Search over share of Nb replaced by Bi for a target distance to the site's neighbours in NbN (WC type)

Which share of Nb replaced by Bi gives NbN (WC type) a distance to the site's neighbours of 2.209 Å, within 0.010 Å? Runs with PBEsol in VASP are used to find it. Runs are available only at 0, 5.56, 12.5 and 25 %.

The search starts at 12.5 %. The result is 2.421 Å. The result is too high. To learn the direction, a second run is made at 0 %. It gives 2.215 Å. This is within the tolerance of the target, so the search stops.